At what biaxial strain in the (0001) plane is the volume per atom of Si3N4 (P6_3/m) 10.18 Å³, to within 0.03 Å³? We find out with PBEsol calculations in VASP. Runs are possible only at -2, -1, 0, +1 and +2 %.

Starting at -1 %, the calculation returns 10.31 Å³.

With the value too high, the search turns to -2 %, because stretching a crystal usually gives it more volume. The run gives 10.16 Å³. The value falls within the tolerance. No further run is needed.